The aim is to find the shear strain between [1-100] and [0001] at which InN (wurtzite) has a minimum direct gap of 0.70 eV, to within 0.01 eV. Each run uses HSE06 in VASP 6.6.1. The crystal structures were relaxed beforehand with r2SCAN. The accessible settings are limited to 0, +1.5, +3 and +4.5 %.

A first calculation at +1.5 % yields 0.67 eV.

The value is below the target, but the direction of change is not yet known. At +4.5 %, a second run gives 0.60 eV.

A linear estimate from the last two results puts the target near +0.2 %. The closest setting available, 0 %, gives 0.70 eV.

The target was 0.70 eV. This result is within the tolerance, so no further run is needed.

The table gives every run in order of execution.

| strain (%) | minimum direct gap (eV) |
|---|---|
| 1.5 | 0.67 |
| 4.5 | 0.60 |
| 0 | 0.70 |